Choice of biaxial strain in its plane for a target film height in WMoTe4 (single layer)

The task in this entry is to find the biaxial strain in its plane at which the film height of WMoTe4 (single layer) comes to 4.03 Å, with a tolerance of 0.01 Å. I use PBEsol in VASP 6.6.1. For this question I am restricted to runs at 0, +1.2, +2.4 and +4.8 %.

I start at 0 % and obtain 4.14 Å. I began at an extreme setting, and the value came out too high. That leaves the settings on a single side, and of these I take +1.2 % next. The result is 4.11 Å.

A linear estimate from the last two runs puts the target near +4.4 %. I run at +4.8 %, the closest available setting, and get 4.02 Å. This meets the target of 4.03 Å within the tolerance, so no further run is needed.